Using PET-OMAD-S+D3(BJ) in UPET, we determined the biaxial strain in the (001) plane required for the strain normal to the plane of Sr6ZnRu2O12 (C2/m) to equal 0.998 % within 0.200 %. Runs are available at -2.4, -1.2, +1.2 and +2.4 % and at no other settings.

We began at +1.2 %, which yielded -0.887 %. The current result was too low, and given that a crystal that is stretched in a plane usually gets thinner across it, the appropriate next setting was -1.2 %. This run returned 0.924 %. With this value inside the tolerance, the search was concluded.